For FeCoNiPd (Pmmm), the strain along [010] under uniaxial stress is varied until the density is within 0.006 g/cm³ of 9.795 g/cm³. All runs use PBEsol in VASP. No runs are provided outside the set -3, -1.5, 0, +1.5 and +3 %.

The search starts at 0 %, which gives 9.872 g/cm³.

The current value is too high. Since stretching a crystal usually lowers its density, the next setting is +1.5 %, which gives 9.837 g/cm³.

A straight line through the last two runs reaches the target at about +3.3 %. The nearest available setting is +3 %, which gives 9.797 g/cm³.

That lies within the tolerance, so no further runs are made.